**Finding the strain along [0001] under uniaxial stress that sets the mean nearest-neighbour distance of CuSn (NiAs type)**

For CuSn (NiAs type), the mean nearest-neighbour distance should be 2.5307 Å, within 0.0030 Å. Which strain along [0001] under uniaxial stress gives this? PBEsol calculations in VASP are used to find out. The choice of setting is limited to -4.5, -3, -1.5 and 0 %.

The calculation at -3 % comes first. It gives 2.5483 Å. The current value is too high. Physics tells us that stretching a crystal usually moves its atoms apart. This points to -4.5 %, which gives 2.5291 Å. This meets the target 2.5307 Å. No further runs are needed. Interpolation between the runs puts exactly 2.5307 Å at about -4.38 %.